Sought is the biaxial strain in the (0001) plane at which Hf2Ti2C3N (R-3m) has a mean nearest-neighbour distance of 2.231 Å (within 0.001 Å). Calculations with PET-OMat-S in UPET 0.3.1 are used for this. No settings other than -1, 0, +1 and +2 % are accessible for the runs.

The search is started at 0 %, where 2.222 Å results.

It is known that stretching a crystal usually moves its atoms apart. With the current value too low, the search was therefore moved to +1 %, which gave 2.231 Å.

The target of 2.231 Å is reached within the tolerance. No further settings were tried.